**Finding the biaxial strain in the (001) plane that gives CdGeP2 (I-42d) a target minimum direct gap**

Using PBE0 in the unnamed plane-wave code, I searched for the biaxial strain in the (001) plane that gives CdGeP2 (I-42d) a minimum direct gap of 2.388 eV, within 0.009 eV. I can give results for -1, -0.5, 0, +0.5 and +1 % only, since these are the settings at which runs are possible.

My first run is at 0 % and yields 2.339 eV. The result lies below the target, but the direction is not yet clear from one run, so I try +0.5 %. That gives 2.293 eV.

A linear estimate from the last two runs puts the target near -0.53 %, so I run at -0.5 %, the closest available setting. It gives 2.385 eV. It meets the target of 2.388 eV within the tolerance, so I made no further runs.